A band gap of 1.9 eV, within 0.1 eV, is the target for a search among 12 crystals that contain magnesium. Each candidate is calculated in turn with LDA in Quantum ESPRESSO 7.5. Structural relaxation had been carried out separately, with PBEsol, prior to these calculations. The mean atomic mass is already known for each candidate and is listed below.

```
candidate     structure  mean atomic mass (u)
MgS           rock salt                  28.2
MgZnO2           P4/mmm                  30.4
MgSc2Al2CdO8         Pm                  29.2
MgF2             rutile                  20.8
Mg2SiGeO6            Cm                  24.5
Li2MgTa2O7       I4/mmm                  42.7
MgSc2Ga2CdO8         Pm                  35.3
Mg3AsP             Pmm2                  35.8
MgNiTe4          P2_1/c                  98.9
MgSc2In2CdO8         Pm                  41.7
Mg4Te3Se             Pm                  69.9
MgAu          CsCl type                 110.6
```

A trend is known from earlier results for crystals that contain magnesium: a higher mean atomic mass mostly goes with a smaller band gap. It is applied here to guide the choice.

For MgF2, the first candidate, a band gap of 6.8 eV is obtained. As the last value lies above the target, MgNiTe4, with a higher mean atomic mass of 98.9 u, follows. It yields 0.0 eV. From a straight line through the two most recent points, a mean atomic mass of about 77.1 u is expected to meet the target. Among those left, Mg4Te3Se (69.9 u) is nearest, and its result is 1.9 eV. This result is close enough to 1.9 eV, and the crystal is taken as the one sought. In total, three runs were made.